This memo describes a search among 10 films that contain germanium for one with a work function of 4.05 eV, within 0.02 eV. Candidates are calculated one by one with PBEsol in the unnamed plane-wave code.

The table below lists the mean nearest-neighbour distance of each candidate, as known from earlier calculations.

| candidate | crystal structure | film | mean nearest-neighbour distance (Å) |
|---|---|---|---|
| V2CoRuGe2(100) | Pmn2_1 | 7.6 Å | 2.30 |
| LaPt2SiGe(010) | – | 11 Å, La at the surface | 2.57 |
| BaCo2Ge2(100) | I4/mmm | 4.0 Å | 2.41 |
| TaSiGe(001) | – | 8 Å, Ge at the surface | 2.65 |
| NiPdGe(100) | Pmn2_1 | 3.9 Å | 2.42 |
| VMo4Si2Ge(101) | I4/mcm | 10.8 Å | 2.51 |
| HfFe6Ge6(10-11) | P6/mmm | 11.3 Å | 2.44 |
| Ru2SiGe(100) | P2_1 | 14.3 Å | 2.42 |
| Hf2Ge2BiSb(100) | – | 8 Å, Bi at the surface | 2.77 |
| Th5Ge2Pb3(11-20) | – | 9 Å, Ge at the surface | 3.15 |

Among films that contain germanium, a larger mean nearest-neighbour distance has in earlier results mostly gone with a smaller work function. The choice of candidates is guided accordingly. A first calculation, for Ru2SiGe(100), gives 4.66 eV. With the result too high, a candidate with a larger mean nearest-neighbour distance is selected, namely Hf2Ge2BiSb(100) at 2.77 Å. It yields 4.06 eV. This is the crystal that was sought, and the search ends.